Search among films with (11-20) faces that contain selenium for a given ionisation energy

Which of 13 films with (11-20) faces that contain selenium has an ionisation energy of 5.213 eV within 0.090 eV is determined by HSE06@PBE calculations in GPAW 26.7.0, one candidate at a time. All structures had been relaxed with PBE before these calculations.

The band gap of each candidate is known from earlier calculations:

```
candidate          crystal structure    film  band gap (eV)
SrSnSe2(11-20)                  R-3m   8.8 Å           2.12
GeSnTeSe(11-20)                  R3m   8.5 Å           1.16
ZnSe(11-20)                 wurtzite   4.0 Å           3.65
Zn3Se2S(11-20)                  P3m1   6.0 Å           3.05
GeSnSe2(11-20)                   R3m   4.1 Å           1.62
Ge2SnTe2Se(11-20)               P3m1   8.5 Å           1.08
Zn2CdSe3(11-20)                 P3m1   8.3 Å           2.46
NaLaSeO(11-20)                   R3m  12.0 Å           2.62
Cd2HgSeS2(11-20)                P3m1   8.6 Å           1.97
Cd4SeS3(11-20)                  P3m1  10.6 Å           2.34
MgCdSeS(11-20)                  P3m1   8.4 Å           2.94
BaPbSeS(11-20)                   R3m   6.8 Å           1.82
Ca3Se2S(11-20)                 P-6m2   8.2 Å           3.27
```

Among films with (11-20) faces that contain selenium, a larger band gap has mostly gone with a higher ionisation energy in earlier results. The search uses this as a guide. The first candidate is Zn2CdSe3(11-20), with an ionisation energy of 6.384 eV. This is too high, so a crystal with a smaller band gap is next: GeSnSe2(11-20), at 1.62 eV. It gives 5.273 eV. With the target of 5.213 eV met within tolerance, this crystal ends the search. In total, two runs were made.